The task is to determine the share of N replaced by P that brings the effective hole mass of Li3N (P6/mmm) to 0.911 mₑ, allowing a deviation of 0.030 mₑ. Each run is an LDA calculation in Quantum ESPRESSO. Structural relaxation was carried out separately, with PBEsol, prior to these calculations. Consider only 0, 33.3, 66.7 and 100 %, since runs at any other setting are not possible here.

The first run, at 33.3 %, gives 1.095 mₑ. The value is above the target, and a single point gives no direction. We therefore try 100 %, which gives 0.657 mₑ. From the last two runs, a linear estimate gives 61 %. The run at the nearest setting, 66.7 %, yields 0.927 mₑ. Since this agrees with the target 0.911 mₑ within the tolerance, the search stops here.